### Which biaxial strain in the (010) plane gives Ni2PdPtSi4 (Pm) the wanted volume per atom

The question was at which biaxial strain in the (010) plane the volume per atom of Ni2PdPtSi4 (Pm) reached 13.66 Å³, within 0.02 Å³. We answered it with PBE calculations in VASP. The available settings were -3.6, -2.4, -1.2 and 0 %. No others could be used.

We started at -2.4 %. The result was 13.56 Å³. We had a value that was too low. The physics was clear: stretching a crystal usually gives it more volume. So 0 % came next. Its result was 13.76 Å³.

The linear estimate from the last two runs was about -1.2 %. The nearest setting we could use was -1.2 %. There the value was 13.66 Å³. The target was 13.66 Å³, and this result fell within the tolerance. The search ended.